Searching crystals of space group P-3m1 for a target mean nearest-neighbour distance

We search 9 crystals of space group P-3m1 for one with a mean nearest-neighbour distance of 2.549 Å, within 0.020 Å, and calculate each candidate in turn with optPBE-vdW in VASP. We start from the mean atomic mass, already known for all candidates:

```
candidate,mean atomic mass (u)
Sb4SeS,100
Pb3Te2Se,159
TiMo2Se4S2,69
Hf3TiSe8,101
As4SeS,68
Bi4SeS,158
Al3Ni2,40
NbSn3S8,59
Sn2PbS3,90
```

We choose candidates using a trend from earlier results for crystals of space group P-3m1: where the mean atomic mass is higher, the mean nearest-neighbour distance is mostly larger.

We start with Hf3TiSe8, which gives 2.645 Å.

Since the value is too high, we try Sn2PbS3, which has a lower mean atomic mass (90 u). It gives 2.957 Å.

The result for Sn2PbS3 moves away from the target, against the rule of thumb, so the mean atomic mass does not decide everything. We need a lower result, so we take NbSn3S8, with a lower mean atomic mass of 59 u. The calculation gives 2.554 Å.

This is the crystal we look for, and no further candidates are needed.